# Finding the biaxial strain in the (001) plane at which BaSrRuO4 (I4mm) reaches a target volume per atom

Calculations with PBEsol in GPAW 26.7.0 are used to find the biaxial strain in the (001) plane at which the volume per atom of BaSrRuO4 (I4mm) equals 13.54 Å³ to within 0.04 Å³. Only the settings -4.5, -3, -1.5 and 0 % were available for the runs.

At 0 %, the first run yields 14.09 Å³. It is known that stretching a crystal usually gives it more volume. With the present value too high, the next run therefore uses −3 %, which yields 13.53 Å³. The search is complete after two runs, since −3 % gives 13.53 Å³, which meets the target. Between the runs, interpolation places exactly 13.54 Å³ at about −2.95 %.